This search covered 11 crystals that contain bismuth and sought a mean nearest-neighbour distance of 2.842 Å, within 0.020 Å. Each candidate was calculated individually with PBE+D3(BJ) using Quantum ESPRESSO 7.5. The mean atomic mass, already known for every candidate, is listed in the following table.

```
candidate  structure  mean atomic mass (u)
Bi4TeSe5        C2/m                 135.8
Bi2S3           R-3m                 102.8
AlInBi2        P-4m2                 139.9
Bi2S2O        P4/nmm                  99.6
Bi2Te2S          R3m                 141.0
CaBiS2F       P4/nmm                  66.4
Bi2Se3          R-3m                 131.0
Cd2BiCl          R3m                 117.3
BiBr3          P-31m                 112.2
BiCl3            P-3                  78.8
BiSbSe3           Cm                 113.5
```

Previous results on crystals that contain bismuth showed the mean atomic mass and the mean nearest-neighbour distance mostly rising together, those with a higher mean atomic mass having a larger mean nearest-neighbour distance. This guided the search.

We began with Bi2Se3, which gave 2.904 Å.

The value lay above the target, and the search moved to a lower mean atomic mass. The candidate Cd2BiCl, with a mean atomic mass of 117.3 u, gave 2.832 Å.

This crystal was therefore identified as the one sought, and the search ended after two runs.